The question was at which biaxial strain in the (110) plane the in-plane stress of Ti (fcc) came to 1.97 GPa, within 0.50 GPa. This was answered by PET-OMat-S calculations in UPET 0.3.1. The runs were limited to -3, -1.5, +1.5 and +3 %. No other settings were possible.

The first run, at -1.5 %, gave -2.60 GPa. So far the result was too low. It is known that more stretching needs more tensile stress. On that basis +3 % was chosen next. It gave 3.96 GPa.

The last two results, joined by a straight line, put the target near +1.6 %. The next run was at +1.5 %, the closest available, and gave 1.69 GPa. The result lay within the tolerance, so the search stopped there.